GFN1-xTB calculations in tblite 0.8.0 are used to find the pressure that gives SiGe2C (P3m1) a change in volume per atom of -11.4 %. A result within 0.5 % counts as a match. Only 4, 8, 12 and 16 GPa can be used as settings.

The first run, at 4 GPa, gives -4.1 %. The first run sat at the edge of the available settings. It came out too high. Settings on only one side are left to try. The run with 8 GPa gives -7.4 %. By a straight line through the last two results, the target lies at about 12.8 GPa. 12 GPa is the nearest setting that can be used. It gives -10.0 %. The next setting comes from a straight line through the last two runs, which gives about 14.2 GPa. The nearest available choice is 16 GPa. The run there gives -12.3 %. Between 12 GPa and 16 GPa there is no further setting. The target of -11.4 % lies between their two results. Each misses it by more than the tolerance. The closer is 16 GPa, giving -12.3 %. A linear estimate places the target near 14.4 GPa.